At what pressure is the density of Sb2Te2S (Cm) equal to 6.36 g/cm³, within 0.05 g/cm³? r2SCAN+D3(BJ) calculations in VASP give the answer. The search is limited to 0, 1.5, 3, 4.5 and 6 GPa, as runs at other settings are not possible.

At 4.5 GPa the result is 6.57 g/cm³.

3 GPa comes next, because pressure raises the density and the value so far is too high. It gives 6.36 g/cm³.

This is within the tolerance of the target, so the search ends.